At which biaxial strain in the (0001) plane does the strain normal to the plane of Mg3BiSb (P3m1) reach 0.51 %, within 0.10 %? Calculations with MACE-MPA-0 in MACE 0.3.16 are used to find it. The choice of setting is restricted to -1.6, -0.8, +0.8 and +1.6 %.

At +1.6 %, the result is -1.14 %. The result so far is too low, and a crystal that is stretched in a plane usually gets thinner across it. This points to -0.8 %. Result: 0.55 %. This is within the tolerance, and the search ends after two runs. An interpolation between the runs gives about -0.743 % for exactly 0.51 %.